This entry looks for the biaxial strain in the (110) plane at which Al4CuRu (P4/mmm) has a volume per atom of 16.547 Å³, within 0.020 Å³. The runs use PET-OMAD-S in UPET. Runs are available only at -1.5, -0.75, 0, +0.75 and +1.5 %.

The first run, at 0 %, gives 16.293 Å³.

So far the result is too low. Since stretching a crystal usually gives it more volume, the search moves to +0.75 %. The value there is 16.420 Å³.

A straight line through the last two runs reaches the target at about +1.50 %. The nearest available setting is +1.5 %. It gives 16.546 Å³.

This is within the tolerance of the target. The search ends.